**Finding the strain along [010] under uniaxial stress that gives WSiGe (Cm) the wanted mean nearest-neighbour distance**

We look for the strain along [010] under uniaxial stress at which WSiGe (Cm) has a mean nearest-neighbour distance of 2.5836 Å, within 0.0005 Å, and run LDA calculations in GPAW to find it. Only 0, +1, +2 and +3 % are available as settings for the runs.

The first run, at 0 %, gives 2.5929 Å. We begin at the edge of the range and get a value that is too high. This leaves one direction open, so we continue with +2 % and obtain 2.5863 Å. From the last two runs, a linear estimate gives about +2.8 %. The nearest setting we can use is +3 %, and it gives 2.5836 Å. This meets the target of 2.5836 Å within the tolerance, which ends the search after three runs.